Locating the pressure that yields a desired lattice parameter c for LuMn4Al8 (I4/mmm)

Using GPAW with PBEsol, we search for the pressure that brings the lattice parameter c of LuMn4Al8 (I4/mmm) to 4.865 Å within 0.004 Å. The accessible settings are restricted to 0, 2, 4 and 8 GPa.

The first run, at 8 GPa, gives 4.805 Å. The value obtained so far is too low. It is known that pressure usually shortens the lattice parameters, so the search moves to 4 GPa and obtains 4.842 Å.

Linear estimation from the two latest runs gives about 1.5 GPa. The nearest available setting is 2 GPa, which returns 4.863 Å. This lies within the tolerance, and the search ends after three runs.